# Selecting a crystal by band gap from crystals that contain magnesium

The question here is which of 11 crystals that contain magnesium has a band gap of 3.41 eV, within 0.10 eV. I calculated the band gap for one candidate at a time with PBEsol in Quantum ESPRESSO 7.5.

The mean atomic mass of each candidate is already known and is listed below.

| candidate | mean atomic mass (u) |
|---|---|
| MgScGa3CdO8 (R3m) | 37.06 |
| MgCdSnS3 (P3m1) | 58.60 |
| MgTi2PbO6 (I4mm) | 42.32 |
| Mg2Al3InO8 (R-3m) | 26.60 |
| Mg3PbS4 (R3m) | 51.04 |
| CaMgSi2Ge2 (R3m) | 44.30 |
| BaMg2N2 (P-3m1) | 42.79 |
| MgZnSi2N4 (P2_1) | 25.24 |
| SrMg2 (P6_3/mmc) | 45.41 |
| Mg2Zn2SiSnO8 (Imm2) | 32.44 |
| Mg2P2O7 (C2/m) | 20.23 |

Earlier results for crystals that contain magnesium show that those with a higher mean atomic mass mostly have a smaller band gap, and I used this to guide the choice. I began with Mg2P2O7, which gave 5.43 eV. The value was too high. MgScGa3CdO8 has a higher mean atomic mass (37.06 u) and gave 2.42 eV. I estimated the required mean atomic mass at about 31.52 u with a straight line through the last two points. Mg2Zn2SiSnO8, at 32.44 u, was the closest match left and gave 1.89 eV. Mg2Zn2SiSnO8 did not follow the expected trend, and its result lies further from the target. Factors other than the mean atomic mass evidently play a part. To bring the value up, I chose MgZnSi2N4, whose mean atomic mass is lower at 25.24 u. Its result was 3.66 eV. From the last two results, a linear estimate pointed to a mean atomic mass of about 26.26 u. Among the remaining candidates, Mg2Al3InO8 was closest, with 26.60 u, and its result was 3.47 eV. That places the crystal within the tolerance, and the search among the candidates ended there.